The task was to find the strain along [010] under uniaxial stress that brought the uniaxial stress of Al4SbAsP2 (Pmm2) to −2.3 GPa, within 0.2 GPa. Each run was an LDA calculation done in GPAW. We restricted ourselves to -2, -1, +1 and +2 %, because no calculations could be carried out at any other setting.

We started at +2 % and got 2.1 GPa. At this point the value was too high. We knew that more stretching needs more tensile stress, so we chose −1 % as the next setting, on the side that this pointed to. It gave −1.1 GPa. The last two runs defined a straight line, which met the target at about −2.1 %. We chose −2 % as the nearest setting, and it gave −2.3 GPa. This was within the tolerance, so the search stopped here.